Which biaxial strain in the (001) plane brings the in-plane stress of Ge2SnN4 (Imma) to a set value?

For Ge2SnN4 (Imma), find the biaxial strain in the (001) plane that gives an in-plane stress of 6.1 GPa, to within 0.7 GPa. You compute each setting with PET-OMAD-S in UPET. For this task, you pick your runs from -2, -1, +1 and +2 % and from nothing else.

The search begins at -1 %, which gives -3.8 GPa. The current value is too low. From physics we know that more stretching needs more tensile stress, so +2 % is the sensible next choice. It yields 6.5 GPa. With this result the search is complete.